Using PBE in Quantum ESPRESSO 7.5, the biaxial strain in the (010) plane was adjusted from run to run to bring the mean nearest-neighbour distance of Mg7ZnO8 (P2/m) to 2.09 Å, within 0.01 Å. The available settings are limited to -3, -1.5, 0, +1.5 and +3 %.

At 0 %, the starting point, the result is 2.12 Å.

The current value is too high, and stretching a crystal usually moves its atoms apart. The search therefore continued with -1.5 %, which produced 2.09 Å.

That lies close enough to 2.09 Å, and the search stops after two runs.